# Which of the crystals of three elements has the wanted density?

Our aim was to find a candidate among 8 crystals of three elements with a density within 0.2 g/cm³ of 4.6 g/cm³. The calculations were done one crystal at a time in VASP 6.6.1 with r2SCAN.

Here is the mean atomic mass of each candidate, which is known before the search starts.

```json
[
  {"candidate": "Li2HgBi", "structure": "F-43m", "mean atomic mass (u)": 106},
  {"candidate": "TiVO4", "structure": "Cm", "mean atomic mass (u)": 27},
  {"candidate": "LiInSe2", "structure": "P-4m2", "mean atomic mass (u)": 70},
  {"candidate": "Al5BO", "structure": "C2", "mean atomic mass (u)": 23},
  {"candidate": "NbCo2Ru", "structure": "P4/mmm", "mean atomic mass (u)": 78},
  {"candidate": "ZnSn3Te4", "structure": "P4/mmm", "mean atomic mass (u)": 116},
  {"candidate": "ZnPtSi", "structure": "half-Heusler", "mean atomic mass (u)": 96},
  {"candidate": "NbCuS3", "structure": "C2/m", "mean atomic mass (u)": 51}
]
```

For crystals of three elements, a higher mean atomic mass usually goes along with a higher density, based on earlier results. This helped us choose the next candidate.

We started with ZnPtSi, which gives 9.8 g/cm³. The result is too high. TiVO4, with a mean atomic mass of 27 u, is a candidate with a lower mean atomic mass, and it gives 3.9 g/cm³. Since this is too low, the next candidate should have a higher mean atomic mass. We chose NbCuS3 (51 u) and got 4.1 g/cm³. The value is below the target, so we picked LiInSe2, which has a higher mean atomic mass (70 u). Its result is 4.5 g/cm³. So this is the crystal we were looking for.